Aim: the biaxial strain in the (001) plane that brings the minimum direct gap of Li2GePbS4 (I-4) to 1.614 eV, within 0.005 eV. Method: PBEsol in VASP. I can run the calculations only at the following settings: -3, -2, -1 and 0 %.

I begin with a run at −1 % and obtain 1.687 eV. The result exceeds the target. To see which way to move, I make a second run at 0 %, which gives 1.719 eV. Drawing a straight line through the last two runs puts the target at roughly −3.3 %. I take −3 %, the nearest available, and get 1.615 eV. This is close enough to 1.614 eV, so no further run is needed.